### Search over pressure for a target static permittivity of Al3InAs4 (P-43m)

The question addressed is at which pressure the static permittivity of Al3InAs4 (P-43m) reaches 12.62, within 0.05. This is answered by PBEsol calculations in the unnamed code. The choice of setting is confined to 0, 1.5, 3 and 6 GPa, as runs cannot be performed anywhere else.

A first run was made at 1.5 GPa, giving 12.49. A second run at 6 GPa was needed, because the value was too low and one run alone gives no direction. It yielded 11.91. Drawing a straight line through the last two results gives about 0.5 GPa for the target. At 0 GPa, the nearest setting available, 12.76 was found. The search is concluded without a suitable setting being found. The target, 12.62, falls between the results for 0 GPa and 1.5 GPa, but both lie outside the tolerance. The best result is 12.49, obtained with 1.5 GPa, and the target would be reached at about 0.8 GPa by linear interpolation.